Searching among crystals of space group P-4m2 for a crystal with a prescribed band gap

We search 9 crystals of space group P-4m2 for a crystal with a band gap of 0.99 eV, accepting deviations up to 0.07 eV. Each candidate is calculated separately with PBEsol0 in PySCF. The geometries entering the calculations had been obtained earlier by relaxation with PBE.

For every candidate the mean atomic mass is known in advance, and it is given in the table below.

| candidate | mean atomic mass (u) |
|---|---|
| In2AsP | 83.88 |
| InAlSb2 | 96.33 |
| GaAlSb2 | 85.06 |
| Ga2AsP | 61.34 |
| Cd2TeS | 96.12 |
| LaTaO4 | 63.98 |
| Al2AsP | 39.96 |
| InAlN2 | 42.45 |
| Hg2SeS | 128.05 |

Among crystals of space group P-4m2, a higher mean atomic mass has in earlier results mostly gone together with a smaller band gap. The search uses this to decide which candidate to try.

As the first candidate we take Al2AsP. Its band gap comes out at 2.60 eV. To bring the value down toward the target, a crystal with a higher mean atomic mass is chosen next: In2AsP, at 83.88 u, which gives 1.03 eV. That agrees with the target of 0.99 eV closely enough, so this is the crystal in question, and the search stops.